Goal: find, among 8 crystals that contain sulfur, a crystal whose band gap is 1.15 eV give or take 0.05 eV. Method: optB88-vdW, code: SIESTA 5.4.2, one crystal per run. Keep in mind that the geometries were taken from an r2SCAN+rVV10 relaxation done beforehand.

The table below lists the mean atomic mass of each candidate, which is already known.

| candidate | mean atomic mass (u) |
|---|---|
| Ge4Sn4SeS7 (P1) | 67 |
| GeSnS2 (P2_1/c) | 64 |
| GeSb4Te6S (P-3m1) | 113 |
| GeSnTeS (R3m) | 88 |
| Ge4Sn4Se7S (P1) | 84 |
| In8WSe6S (P3m1) | 101 |
| Ga4GeTe6S (P-3m1) | 96 |
| In4GeTe6S (P-3m1) | 111 |

To pick candidates we lean on earlier results for crystals that contain sulfur: those with a higher mean atomic mass mostly have a smaller band gap.

The first candidate is In4GeTe6S. Its band gap comes out as 0.00 eV.

The result is below the target. We move to a lower mean atomic mass and pick Ge4Sn4SeS7 (67 u), which gives 1.14 eV.

That meets the target of 1.15 eV within the tolerance, and the search stops here.